# Finding the biaxial strain in the (001) plane that gives MnZn2NiTe4 (Pmm2) a chosen mean nearest-neighbour distance

For MnZn2NiTe4 (Pmm2), the question is at which biaxial strain in the (001) plane the mean nearest-neighbour distance reaches 2.598 Å, within 0.001 Å. Calculations with PET-OMat-S in UPET 0.3.1 answer it one run at a time. It helps to keep in mind that the calculations cover just -2, -1, 0, +1 and +2 %, and nothing beyond these settings.

Starting at +1 %, the calculation returns 2.602 Å. With the current result too high, physics offers a clear hint: stretching a crystal usually moves its atoms apart. Following that hint, the search moves to -1 %, which gives 2.594 Å. Drawing a straight line through the two most recent results points to about 0.0 %. We take the closest setting, 0 %, and get 2.598 Å. With this, the target of 2.598 Å is met within the tolerance, and no further runs are needed.